This page records a search for the biaxial strain in the (0001) plane that brings the strain normal to the plane of In5BP2N4 (P3m1) to -1.7 % (tolerance 0.2 %), using SevenNet-0+D3(BJ) as implemented in SevenNet. Calculations are available only at -2, -1, +1 and +2 %.

At -1 %, the initial calculation yields 0.9 %. The result up to this point is too high. Given that a crystal that is stretched in a plane usually gets thinner across it, the setting +2 % is taken next, and it gives -1.7 %. The result is within the tolerance, so no further runs are needed. The search required two runs in total.